We search 12 crystals that contain nickel for a volume per atom of 17.1 Å³ within 0.4 Å³, calculating each candidate separately with PBEsol in VASP 6.6.1.

The following table gives the known mean atomic mass for all candidates.

| candidate | structure | mean atomic mass (u) |
|---|---|---|
| Li2AlNiO4 | C2/m | 20 |
| NiS | rock salt | 45 |
| FeNi6Pt | Pmm2 | 75 |
| Fe5Ni4 | I4/mmm | 57 |
| Al6CoNiRu | P-3m1 | 42 |
| Al6Ni3PtRu2 | P4/mmm | 61 |
| AlCoNiPt | Pmm2 | 85 |
| TlFeNiTeS | C222_1 | 96 |
| CoNiP | P-62m | 50 |
| FeCoNiCu | Pmm2 | 59 |
| Ni3PtSi4 | P4/mmm | 60 |
| Y2Ni2SiTe | R3m | 75 |

Among crystals that contain nickel, a higher mean atomic mass mostly goes with a larger volume per atom, according to earlier results. The search uses this to pick candidates.

1. For TlFeNiTeS, the first candidate, the calculation yields 20.3 Å³.
2. Since the value is too high, we move to a lower mean atomic mass and calculate FeNi6Pt (75 u), which yields 11.2 Å³.
3. A linear estimate through the last two results gives a mean atomic mass of about 89 u for the target. AlCoNiPt, at 85 u, comes closest among those left and yields 12.3 Å³.

After three runs, the search stops with no crystal found. The results and the search rule place the mean atomic mass of the wanted crystal between 85 u and 96 u. No untried candidate lies in this interval. The nearest value comes from TlFeNiTeS, with 20.3 Å³.